Search for the biaxial strain in the (0001) plane that gives WMo3TeS7 (P3m1) a target strain normal to the plane

The question is at which biaxial strain in the (0001) plane the strain normal to the plane of WMo3TeS7 (P3m1) reaches −0.590 %, within 0.060 %. Calculations with GFN1-xTB in tblite answer it. Only the settings -2, -1, +1 and +2 % are available for runs.

At −1 %, the first run gives 0.290 %. The last result was too high. It follows from physics that a crystal that is stretched in a plane usually gets thinner across it. The search accordingly proceeds to +2 %. The run gives −0.592 %. This value is within the tolerance around the target of −0.590 %. The search is complete after two runs.